## The mean nearest-neighbour distance of ZrSi2 (Cmcm) as a function of biaxial strain in the (001) plane

The target is a mean nearest-neighbour distance of 2.584 Å for ZrSi2 (Cmcm), within 0.001 Å. We calculate with PET-OMAD-S in UPET to locate the biaxial strain in the (001) plane that gives it. Runs are available at 0, +1.2, +2.4 and +3.6 % and at no other setting.

The first run, at 0 %, gives 2.567 Å.

It is known that stretching a crystal usually moves its atoms apart. As the present result is too low, the search continues with +1.2 % and finds 2.571 Å.

The step helps but not enough. A run further on, at +2.4 %, returns 2.577 Å.

A straight line through the last two runs reaches the target at about +3.8 %. The nearest available setting, +3.6 %, gives 2.584 Å.

That meets the target of 2.584 Å within the tolerance, and the search stops after four runs.

The following table records all runs of this study in the sequence in which we perform them.

```
strain (%),mean nearest-neighbour distance (Å)
0,2.567
1.2,2.571
2.4,2.577
3.6,2.584
```